The aim is the share of Ti replaced by Ni that brings the lattice parameter b of YTiO3 (Pnma) to 7.54 Å within 0.01 Å. The calculations use SevenNet-0 in SevenNet. Calculations are available only at 0, 25, 50, 75 and 100 %.

At 25 %, the first calculation yields 7.69 Å. With the value too high and only one point available, the direction is unclear. A second run at 0 % gives 7.70 Å. The last step went the wrong way, so we try 50 % on the other side. This gives 7.66 Å. The direction was correct but the step too small. The run at 75 %, beyond the last one, yields 7.54 Å. The target of 7.54 Å is thus met within the tolerance, and the search stops here.